The task: find the share of Te replaced by As at which WMoTe4 (sheet) has a work function of 4.372 eV, to within 0.006 eV. Each run is a PBE calculation in SIESTA. Only the settings 0, 4.17, 6.25 and 12.5 % are available for runs.

The search begins at 12.5 %, which gives 4.311 eV. The first result, taken at an end of the range, was too low. That leaves settings on one side only, so we go on with 6.25 %, which yields 4.327 eV. That step went the right way but not far enough, so we go on to 4.17 %. It gives 4.372 eV. That is close enough to 4.372 eV, so we stop.